## Setting the band gap of CdZnS2 (P3m1) by adjusting the strain along [1-100] under uniaxial stress

We want the strain along [1-100] under uniaxial stress at which CdZnS2 (P3m1) has a band gap of 1.447 eV, give or take 0.006 eV, and find it with PBE+D3(BJ) in SIESTA 5.4.2. We can run calculations at -3.6, -2.4, -1.2 and 0 % and at no other settings.

A first calculation at -2.4 % yields 1.488 eV. Too high, then, and with one run there is no telling which direction helps. A run at 0 % follows and yields 1.570 eV. Drawing a straight line through the last two results puts the target at roughly -3.6 %. We therefore run at -3.6 %, the closest setting available, and get 1.448 eV. The result lies within the tolerance, which ends the search after three runs.